We look for the pressure at which the density of AlMoB (Cmcm) reaches 6.75 g/cm³ within 0.02 g/cm³, and answer this with SevenNet-l3i5 calculations in SevenNet. Only the settings 0, 5, 10 and 15 GPa are open to calculation.

The first run, at 0 GPa, gives 6.30 g/cm³. The current result is too low. It is known that pressure raises the density. The search accordingly steps to 10 GPa, where the value becomes 6.61 g/cm³. Drawing a straight line through the last two results, we expect the target at about 14.5 GPa. The nearest setting, 15 GPa, yields 6.74 g/cm³. This lies within the tolerance of the target, so the search ends.